### Screening of crystals of space group P4/mmm for a given maximum atomic spin moment

We ask which of 14 crystals of space group P4/mmm has a maximum atomic spin moment of 1.08 μB, within 0.10 μB. We compute the maximum atomic spin moment for one candidate at a time with PBEsol in Quantum ESPRESSO.

The table gives the mean nearest-neighbour distance of the candidates, taken from earlier calculations.

| candidate | mean nearest-neighbour distance (Å) |
|---|---|
| Fe2PdPt | 2.6472 |
| TiNbPb2O6 | 2.1303 |
| Ca3FeCu2O6 | 2.0420 |
| V2MnCo | 2.4533 |
| MnCo | 2.4117 |
| Fe4Ni2PdPt | 2.5658 |
| NbFeSn2O6 | 2.0820 |
| CoNi | 2.4269 |
| Sr2IrSnO6 | 2.1507 |
| MnNi | 2.4783 |
| Mn2Pd5Pt | 2.7250 |
| Sr3Fe2CoO6 | 2.0777 |
| GaCo6PdN2 | 2.0008 |
| MnNi6Pt5 | 2.5724 |

In earlier results for crystals of space group P4/mmm, a larger mean nearest-neighbour distance usually accompanies a larger maximum atomic spin moment. Candidates are chosen with this in mind. MnNi is calculated first. The result is 2.68 μB. The value lies above the target, so we move to a smaller mean nearest-neighbour distance. Sr2IrSnO6 has 2.1507 Å and gives 0.38 μB. Since the value is below the target, we try MnCo, with a larger mean nearest-neighbour distance of 2.4117 Å. This gives 0.80 μB. This falls short of the target. The next candidate has a larger mean nearest-neighbour distance. We choose V2MnCo, with 2.4533 Å, which yields 1.15 μB. With this result inside the tolerance, the search identifies this crystal and stops.